# Identifying one of the crystals that contain sulfur with a specified effective hole mass

The task is to find which of 15 crystals that contain sulfur has an effective hole mass of 0.73 mₑ, within 0.03 mₑ. The effective hole mass is calculated for one candidate at a time with PBE+D3(BJ) in GPAW. The candidates and their minimum direct gap, as obtained in earlier calculations, are as follows.

```json
[
  {"candidate": "Mo2Se3S", "structure": "P2_1/m", "minimum direct gap (eV)": 1.103},
  {"candidate": "W4Se7S", "structure": "P3m1", "minimum direct gap (eV)": 1.091},
  {"candidate": "Zn2TeS", "structure": "P3m1", "minimum direct gap (eV)": 0.323},
  {"candidate": "Sn3Se4S2", "structure": "P-1", "minimum direct gap (eV)": 0.862},
  {"candidate": "Ga7InSe4S4", "structure": "Cm", "minimum direct gap (eV)": 1.041},
  {"candidate": "Mo3Te2Se3S", "structure": "Cm", "minimum direct gap (eV)": 1.172},
  {"candidate": "W2TeS3", "structure": "P3m1", "minimum direct gap (eV)": 1.077},
  {"candidate": "GeSn3SeS7", "structure": "P3m1", "minimum direct gap (eV)": 0.744},
  {"candidate": "GeSn3S8", "structure": "P2/m", "minimum direct gap (eV)": 0.997},
  {"candidate": "Cd4SeS3", "structure": "P3m1", "minimum direct gap (eV)": 0.821},
  {"candidate": "TiSnS4", "structure": "P3m1", "minimum direct gap (eV)": 0.589},
  {"candidate": "ZrS2", "structure": "P6_3mc", "minimum direct gap (eV)": 1.424},
  {"candidate": "Al8Te4Se3S", "structure": "P3m1", "minimum direct gap (eV)": 1.136},
  {"candidate": "Hf4Se5S3", "structure": "Cm", "minimum direct gap (eV)": 0.387},
  {"candidate": "ZrHf2Se4S2", "structure": "Cm", "minimum direct gap (eV)": 0.635}
]
```

Previous results for crystals that contain sulfur point to a common tendency, namely that a larger minimum direct gap mostly accompanies a larger effective hole mass. This informs the choice.

1. Starting with GeSn3SeS7, the result was 0.87 mₑ.
2. Too high. Following the rule of thumb, TiSnS4 was chosen next for its smaller minimum direct gap of 0.589 eV, and it gave 0.74 mₑ.

This identifies the crystal in question, and no further candidates were examined.